The aim is to find the biaxial strain in the (0001) plane at which In2Se2S (P-3m1) has an in-plane stress of -2.475 GPa (tolerance 0.200 GPa). Calculations were run with LDA in CP2K. The available settings are limited to -2, -1, +1 and +2 %.

The first run, at +2 %, gives 2.378 GPa. It is known that more stretching needs more tensile stress. As the value at this point was too high, +1 % was chosen next and returned 1.216 GPa. Drawing a straight line through the last two results puts the target near -2.2 %. At -2 %, the nearest setting available, the value is -2.513 GPa. That lies close enough to -2.475 GPa, and the search stops after three runs.